Searching among crystals that contain gallium for a crystal with a chosen minimum direct gap

Target for this search: a minimum direct gap of 1.25 eV, within 0.20 eV, among 15 crystals that contain gallium. Candidates are calculated in turn with LDA in Quantum ESPRESSO.

Below, each candidate is listed with its known mean atomic mass.

| candidate | mean atomic mass (u) |
|---|---|
| AlGa2As3 (I-4m2) | 65.20 |
| Al4GaP5 (Imm2) | 33.25 |
| Al2GaSb3 (P3m1) | 81.49 |
| Sc3Ga2N5 (C2/m) | 34.43 |
| Ga4InP5 (R3m) | 54.86 |
| GaAlP2 (Pmc2_1) | 39.66 |
| Sc3GaO6 (R3) | 30.06 |
| Sc2AlGaO6 (P-6m2) | 28.26 |
| Ga4Sb2PN (I-4) | 70.92 |
| La2ScGaO6 (R-3) | 48.85 |
| BeGaAgS3 (P-1) | 47.13 |
| GaIn2AsP2 (P3m1) | 72.71 |
| ZnGa4CdO8 (F-43m) | 41.76 |
| TaGaO4 (P3_121) | 52.44 |
| LiGaTe2 (I-42d) | 82.97 |

For crystals that contain gallium, earlier results indicate that minimum direct gap mostly falls where mean atomic mass is higher. The search uses this to pick candidates.

For the first candidate, Sc3GaO6, the minimum direct gap comes out at 4.42 eV. Too high. Next is Ga4Sb2PN, whose mean atomic mass of 70.92 u is higher, with a result of 0.35 eV. Joining the last two results by a straight line gives a mean atomic mass of about 61.88 u. AlGa2As3, with 65.20 u, is nearest among those left and yields 0.87 eV. Next, Ga4InP5 is chosen, since its mean atomic mass of 54.86 u lies nearest to the 61.02 u given by a straight line through the last two results. It gives 1.09 eV. The search is complete after four runs, since this crystal meets the target.